The objective was a volume per atom of 12.208 Å³, within 0.200 Å³, from one of 10 crystals that contain niobium. Candidates were calculated one after another in VASP with HSE06. For all candidates, the mean atomic mass was available beforehand, as listed below.

| candidate | mean atomic mass (u) |
|---|---|
| KNbO3 (R3m) | 36.00 |
| Nb6AlGa (Pm-3) | 81.77 |
| Ta3NbO10 (Cm) | 56.84 |
| NbAu3Te3Se (R3m) | 143.20 |
| NaNbO3 (cubic perovskite) | 32.78 |
| NbAlPb2O6 (Fm-3m) | 63.03 |
| Nb2MoO8 (Cmm2) | 37.25 |
| Nb2O5 (C2/m) | 37.97 |
| BaNbNO2 (P4mm) | 55.25 |
| NbAl3 (I4/mmm) | 43.46 |

The candidates were ordered using a trend found in earlier results for crystals that contain niobium: those with a higher mean atomic mass mostly had a larger volume per atom. Run one was done for Nb6AlGa and gave 17.028 Å³. Too high. The next candidate, Ta3NbO10, had a lower mean atomic mass (56.84 u) and gave 13.714 Å³. By linear estimate, the target corresponded to a mean atomic mass of about 45.51 u. NbAl3 was the closest remaining match at 43.46 u and gave 15.687 Å³. The result for NbAl3 moved away from the target, contrary to the rule of thumb, so the mean atomic mass was not all that counted. The search continued. With the result too high, the search moved to a lower mean atomic mass: NaNbO3 (32.78 u), which gave 12.139 Å³. The requirement was met, and no further crystals were examined.